The aim here is to find the strain along [010] under uniaxial stress at which Nb4CN3 (Imm2) attains a volume per atom of 11.32 Å³, to within 0.01 Å³. The volume per atom is computed with MACE-MPA-0 in MACE. Calculations are available only at the following settings: 0, +1.2, +2.4 and +3.6 %.

A first calculation at +1.2 % gives a value of 11.16 Å³.

The current value is too low, and the physics offers a clear guide here: stretching a crystal usually gives it more volume. Following this, the search turns to +3.6 %, where the value is 11.32 Å³. The value falls within the tolerance, and the search stops here, having used two runs.